Which of the crystals that contain aluminium has the band gap we are after?

In this exercise, we search 11 crystals that contain aluminium for one with a band gap of 6.3 eV, to within 0.2 eV. Each candidate is calculated separately with G0W0@PBEsol in VASP. The structures used here come from an earlier relaxation with PBEsol. Each candidate comes with a known mean atomic mass, shown in this table.

| candidate | structure | mean atomic mass (u) |
|---|---|---|
| Al2GaInSe6 | Pm | 71.23 |
| AlB2BiO6 | C2 | 35.36 |
| AlGaIn2N4 | Pm | 47.80 |
| Al3InP4 | P-43m | 39.96 |
| Al2Ga2As3P | P-4m2 | 56.14 |
| Al2O3 | R-3 | 20.39 |
| LaScAl2O6 | R32 | 33.38 |
| GaAlAs2 | P-4m2 | 61.64 |
| GaAl3As4 | P-43m | 56.29 |
| AlIn2As3 | P3m1 | 80.23 |
| AlInP2 | P3m1 | 50.94 |

To choose the next candidate, we use a trend seen in earlier results for crystals that contain aluminium: those with a higher mean atomic mass mostly have a smaller band gap.

We start with AlGaIn2N4. Its band gap is 1.4 eV. The value is too low, so we choose Al2O3, which has a lower mean atomic mass of 20.39 u. The calculation gives 8.5 eV. A straight line through the last two results puts the target at a mean atomic mass of about 28.88 u. Of the remaining candidates, LaScAl2O6 (33.38 u) comes nearest, and it gives 6.2 eV. The result is within the tolerance, and this crystal is the one the search was after.